At which pressure does the lattice parameter b of TiWO4 (Cmmm) come to 6.8113 Å, within 0.0040 Å? Calculations with PBEsol in the unnamed plane-wave code are used to answer this. Calculations are available only at the following settings: 0, 2, 4, 6 and 8 GPa.

The search begins at 6 GPa, which gives 6.7956 Å. It is known that pressure usually shortens the lattice parameters. With the current value too low, the next run therefore uses 2 GPa and returns 6.8315 Å. Drawing a straight line through the last two results gives about 4.3 GPa for the target. The run is made at 4 GPa, the nearest available setting, and yields 6.8131 Å. This is within the tolerance, and the search ends after three runs.